The question was which of 10 crystals that contain beryllium has an effective hole mass of 0.298 mₑ, to within 0.008 mₑ. I calculated the effective hole mass for one candidate at a time with r2SCAN in the unnamed code.

The table below gives the band gap for each candidate, taken from earlier calculations.

```
candidate,band gap (eV)
BeCd4Te4Se (R3m),1.0
Zn3BeSeS3 (R3m),2.9
Zn3Be3Te4Se2 (P1),2.4
ZnBe2CdSe4 (Cm),2.4
BeS (zinc blende),3.6
BeCd4Se5 (I-4),1.5
Be2SiSnP4 (I-4),1.2
BeCu2SiSeS3 (Cm),1.6
MgBe7C4 (P-43m),1.3
Zn3Be2Te3Se2 (R3m),1.4
```

For crystals that contain beryllium, previous results suggest that where the band gap is larger, the effective hole mass is mostly larger too. I let that guide the search. Zn3BeSeS3 was calculated first and gave an effective hole mass of 0.469 mₑ. With the result too high, I turned to BeCd4Se5, which has a smaller band gap (1.5 eV), and obtained 0.293 mₑ. So the answer is BeCd4Se5, at 0.293 mₑ, found in two runs.